For VO2 (rutile), I want to know at which share of V replaced by Sn the lattice parameter c equals 2.973 Å to within 0.020 Å. I run SIESTA 5.4.2 with AM05 at a series of settings to find out. My runs are restricted to 0, 25, 50, 75 and 100 %.

At 100 % I get 3.262 Å. Since the first value, taken at one end of the available settings, was too high, the remaining candidates all lie on a single side. Next comes 75 %, and it gives 3.193 Å. The last step went the right way but not far enough, so I moved on to 50 %, which gives 3.100 Å. Fitting a line to the last two runs puts the target at about 16 %, so I went to 25 % as the nearest setting. It gives 2.963 Å. Since this is within the tolerance, no further runs were needed.